Here the goal is a formation energy of 0.066 eV/atom, to within 0.010 eV/atom, and the candidates are 8 crystals of space group I-4m2 that contain tin. Using PBEsol in SIESTA 5.4.2, we calculate them one at a time.

The table below collects the mean nearest-neighbour distance of each candidate, taken from earlier calculations.

| candidate | mean nearest-neighbour distance (Å) |
|---|---|
| GeSn3C2 | 2.31 |
| Sn4Pb | 2.87 |
| SnBi2Te4 | 3.10 |
| Ge4Sn | 2.54 |
| Si4Ge5Sn | 2.45 |
| Si9Sn | 2.39 |
| SnPb4Se5 | 2.91 |
| Ge5SnPb4 | 2.73 |

The choice is guided by a pattern seen earlier in crystals of space group I-4m2 that contain tin. Those whose mean nearest-neighbour distance is larger mostly have a lower formation energy. Our first calculation, for SnPb4Se5, gives -0.328 eV/atom. That is too low, so the next pick has a smaller mean nearest-neighbour distance: Ge4Sn, at 2.54 Å. It gives 0.034 eV/atom. On a straight line through the last two results, the target falls at a mean nearest-neighbour distance of about 2.51 Å. So we try Si4Ge5Sn, the closest one left at 2.45 Å, and get 0.052 eV/atom. The linear estimate from the last two results is a mean nearest-neighbour distance of about 2.38 Å. That makes Si9Sn, with 2.39 Å, the nearest remaining match, and it gives 0.061 eV/atom. This is the crystal we were looking for.